This memo reports a search among 9 lutetium-doped crystals for one with a change in volume per atom of 1.77 %, to within 0.10 %. Candidates are calculated one after another with PBEsol using the unnamed code. Below are the candidates with their distance to the site's neighbours, obtained in earlier calculations.

| candidate | crystal structure | defect | mean distance to neighbours (Å) |
|---|---|---|---|
| La2Mg17 | R-3m | Lu-doped, cell of 38 atoms | 3.7248 |
| ZnSnP2 | I-42d | Lu-doped, cell of 40 atoms | 2.6150 |
| BaLa2MnS5 | I4/mcm | Lu-doped, cell of 36 atoms | 2.8761 |
| Ce2YO3 | P-3m1 | Lu-doped, cell of 24 atoms | 2.2818 |
| ScZrAgSe4 | Imma | Lu-doped, cell of 28 atoms | 2.7712 |
| PbTiO3 | P4mm | Lu-doped, cell of 40 atoms | 2.1277 |
| HfN | rock salt | Lu-doped, cell of 54 atoms | 2.2890 |
| Pt | fcc | Lu-doped, cell of 36 atoms | 2.7920 |
| CdS | zinc blende | Lu-doped, cell of 32 atoms | 2.5429 |

Within lutetium-doped crystals, the distance to the site's neighbours and the change in volume per atom have tended to move in opposite directions: those with a larger distance to the site's neighbours mostly have a smaller change in volume per atom. This informs the choice.

1. First up is Lu-doped ScZrAgSe4, at 0.97 %.
2. Since the result falls short, Lu-doped CdS is chosen for its smaller distance to the site's neighbours of 2.5429 Å. Result: 1.71 %.

Target of 1.77 % met. This crystal is the one the search was after.